This search looks among 14 crystals that contain fluorine for a minimum direct gap of 4.86 eV within 0.40 eV. Each candidate is calculated in turn with GLLB-SC in GPAW 26.7.0. As input, the calculations used structures previously relaxed with r2SCAN. Each candidate comes with a known mean atomic mass, listed here.

```
candidate          mean atomic mass (u)
BaMgI2F2 (Cm)                     75.57
KSrCO3F (P-6m2)                   29.39
BaZnF4 (Cmc2_1)                   46.45
K3InF6 (Fm-3m)                    34.61
GeClF (P4/nmm)                    42.36
Rb2GeF6 (Fm-3m)                   39.73
Ca3PbF8 (Pm-3m)                   39.95
K2GeF6 (Fm-3m)                    29.42
Rb2SiF6 (Fm-3m)                   34.78
AuF (I4_1/amd)                   107.98
BaAlBO3F2 (P-62c)                 32.64
SrCdPF (P4/nmm)                   62.50
NaLiMg2F6 (Amm2)                  19.25
BeF2 (P3_121)                     15.67
```

For crystals that contain fluorine, earlier results indicate that minimum direct gap mostly falls where mean atomic mass is higher. The search uses this to pick candidates.

A first calculation on Rb2SiF6 yields 13.52 eV.

Since the result is too high, BaMgI2F2 is chosen next for its higher mean atomic mass of 75.57 u, and it gives 4.99 eV.

The search is complete after two runs, since this crystal meets the target.